Among 14 crystals that contain arsenic, one with a band gap of 0.898 eV, within 0.060 eV, was sought. Each candidate was calculated in turn with HSE06 in VASP. Relaxed structures were taken from prior r2SCAN calculations.

Each candidate's mean atomic mass was known beforehand, as listed here.

| candidate | structure | mean atomic mass (u) |
|---|---|---|
| In4As3P | Cm | 89.4 |
| AlGa2As2P | P3m1 | 57.9 |
| In2AgAsTe2 | I-4m2 | 111.3 |
| BaSrAs2O6 | Cm | 47.1 |
| Ga3SbAs2 | I-4m2 | 80.1 |
| Al4AsN3 | Pm-3m | 28.1 |
| Zn4Sn4Sb2AsP5 | P1 | 75.6 |
| B2AsP | P-4m2 | 31.9 |
| Al3SbAsP | Imm2 | 51.4 |
| ZnAs | Pbca | 70.2 |
| BaMg2AsP | P4mm | 58.4 |
| InAs | rock salt | 94.9 |
| CuAg5As2S8 | C2 | 63.1 |
| Ga2AsP | R3m | 61.3 |

For crystals that contain arsenic, earlier results indicated that the band gap is mostly smaller where the mean atomic mass is higher. This was used to pick candidates.

1. The search began with B2AsP, whose band gap came out as 1.811 eV.
2. Being too high, this pointed to a crystal with a higher mean atomic mass. The choice was CuAg5As2S8, with 63.1 u, and it gave 1.452 eV.
3. A straight line through the last two results put the target at a mean atomic mass of about 111.2 u. Of the crystals left, In2AgAsTe2 came nearest (111.3 u), and it gave 0.490 eV.
4. The straight line through the two latest results met the target at a mean atomic mass of about 90.9 u, and In4As3P, at 89.4 u, was the nearest candidate left. It gave 0.634 eV.
5. This was too low, so a crystal with a lower mean atomic mass came next: Ga3SbAs2, with a mean atomic mass of 80.1 u. It gave 0.904 eV.

This was the crystal that had been looked for, and the search ended after five runs.